### Matching a target band gap within crystals that contain tin

Search among 10 crystals that contain tin for a band gap of 1.498 eV within 0.100 eV, calculating one candidate at a time with LDA in VASP. The input structures are r2SCAN relaxed structures. Mean atomic mass is known for all candidates and listed here:

```
candidate	structure	mean atomic mass (u)
Si5Ge2Sn	P3m1	50.5
MgIn2SnO6	P-6m2	46.9
GeSn	wurtzite	95.7
WSnO4	I4_1md	61.1
Ba2ZrSnO6	Fm-3m	58.1
MgSiSnO5	Amm2	31.4
Si2SnO6	C222	30.1
Si5Sn3	Cmm2	62.1
Si7SnC8	Cm	25.7
ZnSnO3	R-3	46.4
```

In earlier results for crystals that contain tin, the band gap is mostly smaller when the mean atomic mass is higher. This is used to pick candidates.

1. Run 1 is WSnO4, with band gap at 0.000 eV.
2. That is too low, so the next candidate has a lower mean atomic mass: ZnSnO3, with 46.4 u. It gives 1.505 eV.

This is the crystal sought, found after two runs.